# GeP (single layer): mean nearest-neighbour distance against biaxial strain in its plane

At what biaxial strain in its plane does the mean nearest-neighbour distance of GeP (single layer) equal 2.335 Å to within 0.001 Å? This is determined by LDA calculations in the unnamed code. Runs can be performed at 0, +0.75, +1.5 and +2.25 %, and at no other setting.

The search begins at +0.75 %, where the value obtained is 2.329 Å. The setting +2.25 % is chosen next, since the value so far is too low and stretching a crystal usually moves its atoms apart. The calculation at +2.25 % gives 2.341 Å. Assuming a straight line through the last two results, the target lies near +1.50 %. The run is made at the closest available setting, +1.5 %, and gives 2.335 Å. The result, 2.335 Å at +1.5 %, lies within the tolerance. The search ends after three runs.

All runs described above are listed below in the order in which they were made.

| strain (%) | mean nearest-neighbour distance (Å) |
|---|---|
| 0.75 | 2.329 |
| 2.25 | 2.341 |
| 1.5 | 2.335 |